At what biaxial strain in the (10-10) plane does the mean nearest-neighbour distance of NbP (WC type) reach 2.532 Å, to within 0.001 Å? This is answered with a series of optB88-vdW calculations in SIESTA. No intermediate settings are available, as runs are limited to -2.25, -1.5, -0.75 and 0 %.

We start at 0 %, which gives 2.560 Å. Because stretching a crystal usually moves its atoms apart and the current value is too high, the workflow selects -0.75 % as the next setting. It returns 2.550 Å. A linear estimate from the last two results puts the target at roughly -2.10 %, so the next run is at -2.25 %. It gives 2.531 Å. This meets the target of 2.532 Å within the tolerance, which concludes the search.